### Finding the thickness of a film with (100) faces that gives BeAg2SnS4 (I-4) a set mean nearest-neighbour distance

The task: find the thickness of a film with (100) faces that gives BeAg2SnS4 (I-4) a mean nearest-neighbour distance of 2.2033 Å, within 0.0010 Å. We calculate with HSE06 in the unnamed plane-wave code. The runs exist for 5.6, 8.4, 11.3 and 14.1 Å, and for no other settings.

Run one uses 8.4 Å and yields 2.2093 Å. Too high. To find the direction we need a second point. At 5.6 Å the result is 2.2027 Å. This lies within the tolerance of the target, so the search ends.